The band gap of crystals that contain tantalum: finding a suitable crystal

The problem is to find which of 11 crystals that contain tantalum has a band gap of 2.860 eV, within 0.090 eV. The band gap is calculated with PBE+U in GPAW 26.7.0, for one candidate at a time. The geometries were not optimized anew: they had been relaxed beforehand with PBEsol. We have at our disposal the mean atomic mass of each candidate, listed in the table below.

```
candidate      structure  mean atomic mass (u)
Ta2NbVO8            Pmmm                 52.81
TaWO4            P-42_1m                 71.46
TaCuO3              R-3c                 58.50
Ta2FeRuPb4O12     I4/mmm                 76.98
TaNbO4           P-42_1m                 56.31
TaFeO4             I-4m2                 50.13
LiTa2AgO6             R3                 57.27
LiTaF3               R-3                 48.98
Li2TaVO6             R-3                 34.18
Li2TaNbO6            R-3                 38.37
Ta2NbVSe8           Pmmm                 94.79
```

Among crystals that contain tantalum, a higher mean atomic mass has mostly gone together with a smaller band gap in earlier results. We use this tendency to choose among the candidates. The first candidate is TaWO4. Its band gap comes out as 0.000 eV. Since the value is too low, the next candidate should have a lower mean atomic mass. We choose Li2TaNbO6 (38.37 u), which gives 2.891 eV. The value is within the tolerance of the target, and this crystal is the one sought.